# Pressure and the volume per atom of YGeSbS4 (I-4m2)

For YGeSbS4 (I-4m2), we look for the pressure at which the volume per atom equals 21.20 Å³ within a tolerance of 0.04 Å³. The answer is found by running LDA calculations in CP2K at several settings. The settings available for runs are 0, 1, 2 and 3 GPa, and each run uses exactly one of them.

At 0 GPa, the starting point, the calculation yields 22.02 Å³. The result up to here was too high. Given that pressure lowers the volume per atom, the appropriate next setting was 1 GPa, and it gave 21.72 Å³. Drawing a straight line through the two most recent results puts the target at about 2.7 GPa. The closest setting that can be used is 3 GPa, which gives 21.18 Å³. This is within the tolerance of the target, so the search ended here after three runs.